Finding the pressure that gives Zr2TiVSi4 (Pmm2) a desired volume per atom

At which pressure does the volume per atom of Zr2TiVSi4 (Pmm2) come to 14.881 Å³, within 0.060 Å³? We settle this by calculations with AM05 in SIESTA. Calculations are available only at the following settings: 0, 3, 6, 9 and 12 GPa.

The first run, at 6 GPa, gives 15.194 Å³. The value so far is too high. Since pressure lowers the volume per atom, the next setting to try is 12 GPa, which gives 14.671 Å³.

Following a straight line through the previous two results leads to about 9.6 GPa, so the next run is at 9 GPa. It gives 14.922 Å³. The result lies within the tolerance of the target value, so no further runs are needed.